Search among films that contain phosphorus for a crystal with a given ionisation energy

Which of 13 films that contain phosphorus has an ionisation energy of 2.61 eV, within 0.03 eV? I calculate the ionisation energy candidate by candidate with PBEsol in VASP.

Known values of the mean nearest-neighbour distance, from earlier calculations, for each candidate:

| candidate | crystal structure | film | mean nearest-neighbour distance (Å) |
|---|---|---|---|
| Al5As3P2(11-20) | R3m | 5.9 Å | 2.394 |
| ZnP2(001) | – | 14 Å, P at the surface | 2.222 |
| Ga4InSb4P(010) | Cm | 6.4 Å | 2.550 |
| Al4InAs3P2(11-20) | R3m | 8.0 Å | 2.405 |
| AlPO4(100) | I-4 | 10.1 Å | 1.577 |
| Na3P(0001) | P6_3/mmc | 4.4 Å | 2.873 |
| GaIn2P3(010) | Imm2 | 18.2 Å | 2.423 |
| Ga5P4N(100) | Imm2 | 7.4 Å | 2.161 |
| Ga2AsP(11-20) | R3m | 9.8 Å | 2.363 |
| In5P3N2(100) | Imm2 | 7.8 Å | 2.275 |
| Ga3SbP2(11-20) | P3m1 | 4.0 Å | 2.345 |
| AlGa2In2P5(010) | Imm2 | 4.0 Å | 2.336 |
| In2AsP(110) | I-42d | 4.2 Å | 2.518 |

Guide for the search: among films that contain phosphorus, earlier results show that a larger mean nearest-neighbour distance mostly comes with a lower ionisation energy.

I start with Ga2AsP(11-20). Its ionisation energy comes out as 5.10 eV. With the result above the target, I go to a larger mean nearest-neighbour distance and calculate Ga4InSb4P(010) (2.550 Å). It gives 4.74 eV. The value is above the target. I move to Na3P(0001), whose mean nearest-neighbour distance is larger (2.873 Å), and obtain 2.59 eV. With this crystal the target is met, and I end the search after three runs.